Screening crystals that contain niobium by formation energy

Calculations with PBEsol in CP2K 2026.2, made for one candidate at a time, are to find which of 9 crystals that contain niobium has a formation energy of -0.470 eV/atom, within 0.090 eV/atom. The mean atomic mass of each candidate is already known and is listed below.

```
candidate	mean atomic mass (u)
NbSbS4 (Cmmm)	57.2
TaNbP2 (P3m1)	84.0
LiNbO2 (P6_3/mmc)	33.0
NbVN2 (Imm2)	43.0
Ti2NbAl3 (P-3m1)	44.9
NbCr2AlS6 (R3)	41.6
Li3NbO8 (I-42m)	20.1
Ba2ScNbO6 (P4/mmm)	50.9
ZrNb3C2N2 (P3m1)	52.7
```

The choice of candidates rests on earlier results for crystals that contain niobium: in these, a higher mean atomic mass usually comes with a higher formation energy.

First, Ba2ScNbO6 is calculated. Its formation energy comes out as -3.167 eV/atom.

The result is too low. The next candidate therefore has a higher mean atomic mass: TaNbP2, at 84.0 u, which gives -0.135 eV/atom.

To bring the value down, a crystal with a lower mean atomic mass is needed. NbSbS4, with 57.2 u, gives -0.460 eV/atom.

This crystal is therefore the one sought, and the search ends.